The aim of this part of the work was to locate the biaxial strain in the (0001) plane for which the mean nearest-neighbour distance of In4Se3S (P3m1) equals 2.617 Å within a tolerance of 0.002 Å. The calculations were carried out with LDA in CP2K. Since runs are possible only at -2, -1, 0, +1 and +2 %, the answer is restricted to these values.

Starting at 0 %, we obtain 2.598 Å. It is known that stretching a crystal usually moves its atoms apart. As the current result was too low, this pointed to +2 % as the next setting, and the run there gave 2.616 Å. This is close enough to the target of 2.617 Å to fall within the tolerance, which ended the search.